# Finding a wanted density of states near the Fermi level among films that contain tungsten

Among 13 films that contain tungsten, we look for a density of states near the Fermi level of 0.59 states/eV per atom, with a tolerance of 0.03 states/eV per atom. The density of states near the Fermi level is calculated with PBE in GPAW, one crystal after another.

For each candidate the mean nearest-neighbour distance is already known from earlier calculations:

\begin{tabular}{lrrr}
\hline
candidate & crystal structure & film & mean nearest-neighbour distance (Å) \\
\hline
PtW(101) & P4/mmm & 11.4 Å & 2.7083 \\
W3Si5Ge(010) & Fmm2 & 13.8 Å & 2.5576 \\
TaWSi4(100) & C2/m & 4.0 Å & 2.5476 \\
HfWO4(101) & P4/mmm & 8.7 Å & 2.0778 \\
W2Mo(100) & C2/m & 9.5 Å & 2.6699 \\
Nb9W2(111) & – & 10 Å, W at the surface & 2.6853 \\
CoWP(001) & Pnma & 13.5 Å & 2.2626 \\
NbWMoC3(010) & Amm2 & 4.4 Å & 2.0925 \\
WMoSi2Ge2(010) & Amm2 & 7.0 Å & 2.5585 \\
NbW(001) & P2\_1/m & 10.6 Å & 2.6893 \\
CoNiW2(110) & Pmmm & 6.5 Å & 2.5772 \\
VW2Si6(001) & Fmmm & 20.4 Å & 2.5595 \\
Ta5WC6(010) & Cmmm & 6.7 Å & 2.1605 \\
\hline
\end{tabular}

Earlier results for films that contain tungsten show that those with a larger mean nearest-neighbour distance mostly have a higher density of states near the Fermi level. This guides the choice of candidates.

Our first choice is PtW(101), with a result of 0.96 states/eV per atom.

We need a lower value, so we choose CoWP(001) with its smaller mean nearest-neighbour distance of 2.2626 Å. It gives 0.68 states/eV per atom.

A linear estimate from the last two results places the target near a mean nearest-neighbour distance of 2.1193 Å. The closest remaining candidate is NbWMoC3(010), with 2.0925 Å. It gives 0.72 states/eV per atom.

The result for NbWMoC3(010) moved away from the target, against the rule of thumb. So the mean nearest-neighbour distance is not all that counts. We continue the search. We need a lower value, so we choose HfWO4(101) with its smaller mean nearest-neighbour distance of 2.0778 Å. It gives 0.59 states/eV per atom.

This crystal is the one we were looking for.